Finding the pressure at which W2SiC (R-3m) reaches a set density

For W2SiC (R-3m), find the pressure at which the density comes to 13.54 g/cm³ within 0.01 g/cm³. Each run is a calculation with r2SCAN in VASP 6.6.1. Runs can be done only at 0, 1.5, 3 and 4.5 GPa.

Run one is made at 0 GPa and gives 13.39 g/cm³.

The value so far is too low. Since pressure raises the density, the next setting is 1.5 GPa, which gives 13.46 g/cm³.

Next comes 3 GPa, the available setting nearest to 3.2 GPa, where a straight line through the last two runs reaches the target. It gives 13.54 g/cm³.

This is within the tolerance, so the search ends here.